Target: a density of 11.61 g/cm³ for TaNbCN (P3m1), within 0.02 g/cm³. Setting: pressure. Method: PET-MAD-S 1.6 in UPET. Calculations are available only at 0, 2.5, 5 and 7.5 GPa.

We start at 0 GPa. This gives 11.42 g/cm³. The value so far is too low. Since pressure raises the density, the next run uses 5 GPa. It gives 11.62 g/cm³. This value is close enough to 11.61 g/cm³. The search is complete after two runs.